# Search over biaxial strain in the (0001) plane for a target density of TaMoSe3S (P3m1)

The task is to find the biaxial strain in the (0001) plane at which TaMoSe3S (P3m1) has a density of 7.68 g/cm³, within 0.01 g/cm³. The calculations use PBE+D3(BJ) in GPAW. Runs are possible only at -1, -0.5, 0, +0.5 and +1 %.

At 0 %, the first calculation gives 7.61 g/cm³.
So far the value is too low. It is known that stretching a crystal usually lowers its density. This points to -1 % as the next setting. The result is 7.74 g/cm³.
A straight line through the last two runs reaches the target near -0.54 %. The nearest available setting is -0.5 %, which gives 7.67 g/cm³.
The result is close enough to the target. No further runs are needed.